For CrB2 (P6/mmm), the pressure is varied until the mean nearest-neighbour distance comes within 0.0020 Å of 1.8821 Å, with each setting calculated in VASP 6.6.1 at the PBE level. Calculations can be performed only at 0, 4, 8 and 16 GPa.

The initial setting is 0 GPa, for which the calculation gives 1.9010 Å.

The value obtained so far is too high. Since pressure usually brings the atoms closer together, the next run is made with 8 GPa, which gives 1.8825 Å.

The search therefore ends, the target of 1.8821 Å having been reached within the tolerance after two runs.